**Searching crystals of space group P3m1 for a chosen bulk modulus**

Here the goal is a bulk modulus of 208 GPa, to within 7 GPa, and the candidates are 9 crystals of space group P3m1. Using PET-OMAD-S in UPET, we calculate them one at a time. The volume per atom of every candidate is known from previous calculations. Here they are:

| candidate | volume per atom (Å³) |
|---|---|
| MgCdTe2 | 33.805 |
| In3Sb2As | 32.439 |
| HfMoC | 13.770 |
| AlInSbAs | 28.599 |
| SnPbSeS | 26.560 |
| WMoSi2C4 | 11.460 |
| MgZn2CdTe4 | 30.847 |
| MgBeCdS3 | 20.284 |
| AlGa5Bi6 | 31.705 |

Previous results give us a rule of thumb for crystals of space group P3m1. When their volume per atom is larger, their bulk modulus is mostly lower, and this guides the choice.

The first candidate is In3Sb2As, with a bulk modulus of 45 GPa.

The result is below the target, so we turn to a crystal with a smaller volume per atom, namely HfMoC (13.770 Å³), which gives 204 GPa.

This is the crystal we were looking for.